Suppose we need a crystal with a mean nearest-neighbour distance of 2.409 Å, within 0.030 Å, and we have 8 crystals of space group P-3m1 to choose from. The mean nearest-neighbour distance is calculated with PET-OMAD-S in UPET 0.3.1, one candidate at a time.

Before calculating anything, we collect the known mean atomic mass of every candidate in a table.

<table>
<tr><th>candidate</th><th>mean atomic mass (u)</th></tr>
<tr><td>La2ScIn9</td><td>113.01</td></tr>
<tr><td>TiMoN2</td><td>42.96</td></tr>
<tr><td>YSc3Al2N6</td><td>30.15</td></tr>
<tr><td>Ga3AsP2</td><td>57.67</td></tr>
<tr><td>CaCd2P2</td><td>65.37</td></tr>
<tr><td>Ta5VC6</td><td>85.65</td></tr>
<tr><td>SrZn2Sb2</td><td>92.38</td></tr>
<tr><td>MgBe2N2</td><td>14.07</td></tr>
</table>

Earlier results for crystals of space group P-3m1 show that those with a higher mean atomic mass mostly have a larger mean nearest-neighbour distance as well, and we can use this to guide our choice.

For SrZn2Sb2, the first candidate, the result is 2.805 Å.

To bring the value down toward the target, we pick a crystal with a lower mean atomic mass, namely Ga3AsP2 with 57.67 u. It yields 2.543 Å.

A linear estimate from the last two results gives a mean atomic mass of about 39.92 u. The closest remaining candidate is TiMoN2, at 42.96 u. The result is 2.125 Å.

At this point the search has come to an end without a match. Judging from the results so far and the rule that guided the search, the crystal we are looking for should have a mean atomic mass between 42.96 u and 57.67 u. However, none of the candidates we have not yet tried falls in that range, so there is nothing left to test. The closest result we obtained was that of Ga3AsP2, at 2.543 Å, after three runs in total.